It is to be determined at which biaxial strain in the (0001) plane the strain normal to the plane of NaSn2As2 (R-3m) reaches 0.93 %, within 0.10 %. This is answered by calculations with PBEsol in VASP 6.6.1. Only the settings -1.5, -0.75, +0.75 and +1.5 % are available for runs.

The first run is made at +0.75 % and gives -0.57 %.

So far the result is too low. It is known that a crystal that is stretched in a plane usually gets thinner across it. The search is therefore moved to -0.75 %, and 0.51 % is obtained.

A linear estimate places the target at about -1.33 %. Since -1.5 % is the nearest setting available, the next run is made there, with a result of 0.99 %.

At -1.5 %, the calculated value of 0.99 % is sufficiently close to the target, so no further runs are needed.